At which share of Al replaced by Ga does Al2O3 (R-3c) attain a band gap of 6.17 eV, within a tolerance of 0.20 eV? Calculations with AM05 in SIESTA 5.4.2 are used to answer this. The geometries were taken from an earlier relaxation carried out with r2SCAN. Runs can be carried out at 0, 25, 50, 75 and 100 % only.

The first run, at 75 %, gives 3.30 eV. This is too low. Since a single run does not show in which direction to move, a second run is made at 100 %, giving 2.65 eV. The last step went in the wrong direction, so the next run is made on the other side, at 50 %. It gives 3.92 eV.

The direction of the last step was correct, though the target was not yet reached. A run at 25 %, further along, yields 4.85 eV. The change was in the correct direction but insufficient. Continuing to 0 % gives 6.20 eV. As this lies within the tolerance, the search terminates here.